Calculations with r2SCAN in the unnamed plane-wave code were run on 15 crystals of space group P3m1 that contain arsenic, one at a time, to find one whose estimated Vickers hardness reached 5.0 GPa within 0.1 GPa. Known from previous calculations, the formation energy of the candidates was as follows.

| candidate | formation energy (eV/atom) |
|---|---|
| AlIn2AsP2 | −0.4601 |
| AlGa2AsP2 | −0.5692 |
| AlGa2In3As6 | −0.4130 |
| Al3SbAs2 | −0.4721 |
| Al2InSbAs2 | −0.3838 |
| GaInAs2 | −0.3815 |
| GaAlAs2 | −0.5350 |
| Al2AsP | −0.6827 |
| Ga3As2P | −0.4719 |
| Al2GaSbAs2 | −0.4132 |
| Ga2InAs2P | −0.4062 |
| Ga3InAs4 | −0.4019 |
| AlIn3As3N | −0.2114 |
| Al2GaAs2P | −0.6056 |
| Al3GaIn2As6 | −0.4884 |

Previous results for crystals of space group P3m1 that contain arsenic had shown that the estimated Vickers hardness was mostly lower where the formation energy was higher. This was used to pick candidates. Started with Al2AsP, which gave 7.1 GPa. The last result was above the target. Next was AlIn2AsP2, chosen for its higher formation energy of −0.4601 eV/atom, and it gave 5.5 GPa. A straight line through the last two results put the target at a formation energy of about −0.3905 eV/atom. Of those left, Al2InSbAs2 came nearest (−0.3838 eV/atom) and gave 5.0 GPa. The value fell within the tolerance, so the search ended with this crystal.